Setting the density of Ba2SrTi3O9 (Cmmm) through the share of Ti replaced by Hf

The task is set for Ba2SrTi3O9 (Cmmm). At which share of Ti replaced by Hf does its density come to 8.127 g/cm³, within 0.100 g/cm³? Calculations with PBEsol in SIESTA 5.4.2 are used to answer this. Only the settings 0, 33.3, 66.7 and 100 % are available for runs.

The first run is made at 66.7 %. It gives 7.448 g/cm³. This result is too low. To find the direction, a second run is needed. At 0 %, it gives 5.827 g/cm³. A straight line through the last two runs reaches the target at about 95 %. The nearest available setting is 100 %. It gives 8.150 g/cm³. The target of 8.127 g/cm³ is therefore reached within the tolerance. The search stops here.